For ZnCu2GeS4 (Ama2), the biaxial strain in the (100) plane is sought at which the volume per atom equals 19.02 Å³ to within 0.03 Å³. The volume per atom is calculated with r2SCAN using VASP 6.6.1. The accessible settings are limited to -1.5, -0.75, 0, +0.75 and +1.5 %, and the answer is therefore confined to these values.

A first calculation was made at 0 %. It gave 18.86 Å³. Since the value so far is too low and stretching a crystal usually gives it more volume, the search continued with +1.5 %. This run gave 19.13 Å³.

The last two results, joined by a straight line, indicate roughly +0.89 %. At +0.75 %, the closest setting, the result was 19.00 Å³. The result agrees with the target of 19.02 Å³ within the tolerance, so no further runs are needed. The search took three runs.